Selection of a crystal by band gap from crystals that contain sulfur

Among 11 crystals that contain sulfur, the search looks for a band gap of 2.962 eV, allowing 0.040 eV. Each candidate is calculated separately with HSE06@PBE in GPAW 26.7.0. Structural relaxation was done in advance, with PBE+D3(BJ). For each candidate, the mean atomic mass is known in advance. The table lists it.

| candidate | mean atomic mass (u) |
|---|---|
| SiSeS (Pbcm) | 46 |
| W2TeS3 (P3m1) | 99 |
| Mo4TeSe2S5 (Pm) | 69 |
| WMoSeS3 (Pm) | 76 |
| SbAsTe2S (R3m) | 97 |
| ZrHf2Se2S4 (C2/m) | 82 |
| ZrSn2S6 (C2/m) | 58 |
| InS (P-6m2) | 73 |
| HfSnS4 (P3m1) | 71 |
| Al2Ga2Se3S (P3m1) | 58 |
| GaTlS2 (P-6m2) | 85 |

Among crystals that contain sulfur, a higher mean atomic mass has mostly gone with a smaller band gap in earlier results. The search uses this as a guide.

The search starts with GaTlS2, which gives 0.900 eV. This is too low, so the next candidate has a lower mean atomic mass: SiSeS, with 46 u. It gives 2.955 eV. With this result inside the tolerance, the crystal is identified and the search is complete after two runs.